Adjusting the thickness of a film with (11-20) faces to obtain a target mean nearest-neighbour distance for TaNbN2 (P-6m2)

Calculations with PBEsol in Quantum ESPRESSO 7.5 were used to establish the thickness of a film with (11-20) faces at which TaNbN2 (P-6m2) attained a mean nearest-neighbour distance of 2.089 Å, with a tolerance of 0.004 Å. The grid of settings comprised 4.4, 5.9, 7.4 and 8.9 Å only.

The search began at 4.4 Å, where the value was 2.024 Å. Since the result from the extreme setting used first was too low, all remaining candidates lay on one side of it. The run with 5.9 Å followed and yielded 2.059 Å. The target had not yet been reached, although the last step went the right way, so the next run was made at 7.4 Å, with the result 2.091 Å. This lay close enough to the target of 2.089 Å, and the search stopped after three runs.